**Al2O3 (R-3c): the basal-plane lattice thermal conductivity at 300 K as a function of the pressure**

The aim is to find the pressure at which Al2O3 (R-3c) has a basal-plane lattice thermal conductivity at 300 K of 37.60 W/(m K), to within 0.40 W/(m K). Each run uses PBEsol in Quantum ESPRESSO. No setting other than 0, 2, 4 and 6 GPa is available for a run.

The first run, at 2 GPa, gives 35.16 W/(m K). Since the value is too low and one run cannot indicate the direction, 0 GPa is tried next and gives 32.71 W/(m K). The last two runs, joined by a straight line, meet the target near 4.0 GPa. Of the available settings, 4 GPa is closest. It gives 37.59 W/(m K). The search ends here, after three runs. The result is within the tolerance.